The search concerned ZrTi2MoN4 (R3m): at which biaxial strain in the (10-10) plane would its density be 6.58 g/cm³, within 0.01 g/cm³? It was carried out with PET-MAD-S 1.6 in UPET. Calculations could be performed at 0, +1.2, +2.4 and +3.6 %, and at these settings alone.

Starting at 0 %, the calculation gave 6.84 g/cm³. The current result was too high. As stretching a crystal usually lowers its density, the setting was moved to +2.4 %, where the value came out at 6.68 g/cm³. The last two runs, joined by a straight line, pointed to about +3.9 %. The next run was therefore made at +3.6 %, the nearest setting available, and gave 6.58 g/cm³. The result was therefore close enough to the target of 6.58 g/cm³, and no further runs were made.